Which biaxial strain in the (010) plane gives ZrTi3O8 (C222) a minimum direct gap of 2.107 eV, within 0.010 eV? Calculations with PW91 in SIESTA 5.4.2 settle this. We relax the crystal structures with PBE before these calculations. The workflow accepts only 0, +0.8, +1.6 and +2.4 % as settings, so the answer has to come from this list.

At 0 %, the first calculation yields 2.217 eV. Our first run sits at an extreme setting, and its value comes out too high. Only settings on one side remain, so we try +1.6 % next, which gives 2.078 eV.

The runs at 0 % and +1.6 % enclose the target, so we pick +0.8 % between them and obtain 2.144 eV. The search ends without a match. The neighbouring settings +0.8 % and +1.6 % bracket 2.107 eV, yet both results miss the tolerance. +1.6 % comes closest at 2.078 eV, and linear interpolation between the two puts the target at about +1.25 %.

The table below lists every run described above, in the order we made them.

\begin{tabular}{lr}
\hline
strain (\%) & minimum direct gap (eV) \\
\hline
0 & 2.217 \\
1.6 & 2.078 \\
0.8 & 2.144 \\
\hline
\end{tabular}